For a set of 10 crystals of space group Pmm2, a candidate with a maximum zone-centre phonon frequency without LO shift of 608.5 cm⁻¹, within 10.0 cm⁻¹, was sought. The calculations were performed with VASP and PBE+D3(BJ), one candidate at a time.

The bulk modulus of each candidate, as known from earlier calculations, is listed in the following table.

| candidate | bulk modulus (GPa) |
|---|---|
| ZnCdI2Br2 | 15.13 |
| SrHgPBr | 24.35 |
| ZrTiN2Cl2 | 44.16 |
| Al2Se2BrCl | 30.01 |
| Ti2IBrN2 | 46.59 |
| In2BrClO2 | 32.77 |
| MgSn5O6 | 37.43 |
| Ti2BrN2Cl | 47.22 |
| HfTiN2Cl2 | 45.92 |
| W3MoTe2Se6 | 54.03 |

For crystals of space group Pmm2, earlier results indicate that the maximum zone-centre phonon frequency without LO shift is mostly higher when the bulk modulus is higher. This relation was applied in selecting the candidates. The calculation for HfTiN2Cl2, chosen as the first candidate, yielded 701.5 cm⁻¹. The result lay above the target. Accordingly, a candidate with a lower bulk modulus was selected, namely MgSn5O6 (37.43 GPa), which gave 603.6 cm⁻¹. Since this result lies within the tolerance, the search was concluded with this crystal.